The pressure at which the lattice parameter c of WS2 (R3m) reaches 17.789 Å, within 0.040 Å, was determined by calculations with MACE-MPA-0+D3(BJ) in MACE. Runs can only be carried out at the following settings: 0, 1.5, 3 and 4.5 GPa.

The first run, at 0 GPa, gave 18.497 Å.

It is known that pressure usually shortens the lattice parameters. With the current value too high, the search was therefore moved to 3 GPa, where 17.797 Å was found. This agrees with the target of 17.789 Å within the tolerance. In total, two runs were made.